**A search for a given electron affinity among films with (110) faces**

The goal is an electron affinity of 1.5 eV, within 0.1 eV. There are 12 films with (110) faces to choose from, and each is calculated with PBE in Quantum ESPRESSO 7.5 only when needed. The table below lists the band gap of every candidate, taken from earlier calculations.

| candidate | crystal structure | film | band gap (eV) |
|---|---|---|---|
| Sr2SeS(110) | P4/mmm | 9.3 Å | 2.48 |
| CsH(110) | CsCl type | 16.3 Å | 2.11 |
| CdO(110) | zinc blende | 14.6 Å | 0.35 |
| VNiSi(110) | half-Heusler | 7.8 Å | 0.00 |
| SnPbTe2(110) | P4/mmm | 9.7 Å | 0.35 |
| RbNaHI(110) | P4mm | 12.3 Å | 3.14 |
| TlI(110) | rock salt | 7.6 Å | 1.86 |
| BaO(110) | rock salt | 9.9 Å | 1.34 |
| Li2Zn3InN3(110) | – | 10 Å, In at the surface | 0.87 |
| KCl(110) | CsCl type | 16.3 Å | 4.25 |
| SnS2(110) | Fd-3m | 7.9 Å | 0.97 |
| Ga5As3P2(110) | – | 10 Å, P at the surface | 0.87 |

Among films with (110) faces, earlier results show that a larger band gap mostly goes with a smaller electron affinity. We use this to choose the next candidate.

The first candidate is KCl(110), with an electron affinity of 1.3 eV.

That is too low, so the next candidate should have a smaller band gap: RbNaHI(110), with 3.14 eV. It gives 1.5 eV.

Here the search ends, since this is the crystal we wanted.